**NbN (NiAs type): finding the biaxial strain in the (11-20) plane that gives the wanted density**

For NbN (NiAs type), which biaxial strain in the (11-20) plane gives a density of 8.051 g/cm³? A result within 0.010 g/cm³ counts. We find out with PET-OMat-S in UPET. The calculations can be done at -0.5, 0, +0.5 and +1 %. No other settings are available.

We start at +1 %. The result is 8.020 g/cm³. The last value was too low. Since stretching a crystal usually lowers its density, the right move is toward 0 %. The result there is 8.121 g/cm³.

Draw a straight line through the last two results. It hits the target near +0.69 %. We run at +0.5 %, the closest setting we have, and get 8.072 g/cm³. The settings +0.5 % and +1 % are neighbours, and the target of 8.051 g/cm³ lies between their results. Neither result is within the tolerance, though. The closest is +0.5 %, with 8.072 g/cm³. A straight line between the two results reaches the target at about +0.70 %.